**The thickness of a film with (11-20) faces needed for a set electron affinity of LiAlO2 (R-3m)**

Search over thickness of a film with (11-20) faces for LiAlO2 (R-3m), target electron affinity 2.757 eV within 0.020 eV, using PBEsol in ABINIT. Only 4.2, 5.6, 7 and 8.4 Å are available as settings.

Beginning at 5.6 Å: 2.475 eV. The value is below target. One run does not show which way to go, so 8.4 Å is tried next, giving 2.325 eV.

The step went the wrong way, so next is 4.2 Å on the other side: 2.762 eV. That meets the target of 2.757 eV within tolerance after three runs. Search complete.